Screening crystals of two elements by volume per atom

Among 12 crystals of two elements, which has a volume per atom of 16.1 Å³? We accept a deviation of 1.0 Å³. The volume per atom comes from PBEsol calculations in VASP, one candidate at a time.

The table gives the known mean atomic mass of each candidate.

| candidate | structure | mean atomic mass (u) |
|---|---|---|
| ZrSi2 | P6/mmm | 49.13 |
| NaF | NiAs type | 20.99 |
| BiTe | P6_3/mmc | 168.29 |
| SiGe3 | Cm | 61.49 |
| CO2 | I-42d | 14.67 |
| WSe2 | rutile | 113.93 |
| Ge8S7 | P1 | 53.70 |
| Ba2N | R-3m | 96.22 |
| Na3Cl | P4/mmm | 26.11 |
| BBi | P6_3/mmc | 109.89 |
| AlO2 | Cmcm | 19.66 |
| SnH2 | fluorite | 40.24 |

Earlier results for crystals of two elements link the two properties: a higher mean atomic mass usually means a larger volume per atom. We use this to choose. SiGe3 is tried first. Its volume per atom is 22.0 Å³. That is too high. So we take a crystal with a lower mean atomic mass: SnH2, at 40.24 u. It gives 12.1 Å³. The last two results, joined by a straight line, point to a mean atomic mass of about 48.83 u. Nearest among the remaining crystals is ZrSi2, with 49.13 u. Its result is 16.3 Å³. This crystal fits. No further candidate is needed.